The task is to find, among 8 crystals of space group Cc, one with a band gap of 2.015 eV, within 0.050 eV. Candidates are calculated one by one with LAK in VASP. The crystal structures were relaxed beforehand with PBE. For guidance, here is the known mean atomic mass of each candidate:

| candidate | mean atomic mass (u) |
|---|---|
| Ga2Se3 | 75.27 |
| MgZn3O4 | 35.56 |
| Ga3P2N | 47.52 |
| SiGeCSO | 32.16 |
| AlCuSeS | 50.39 |
| Ga3AsP2 | 57.67 |
| Si2CSO | 23.25 |
| Ge2CSO | 41.07 |

Earlier results for crystals of space group Cc show that a higher mean atomic mass mostly goes with a smaller band gap. This guides the choice among these candidates.

The first candidate is SiGeCSO. Its band gap comes out at 2.914 eV. This is too high. The next candidate should have a higher mean atomic mass. Ga3AsP2, at 57.67 u, gives 2.063 eV. The result matches the target within the tolerance. The search ends with this crystal after two runs.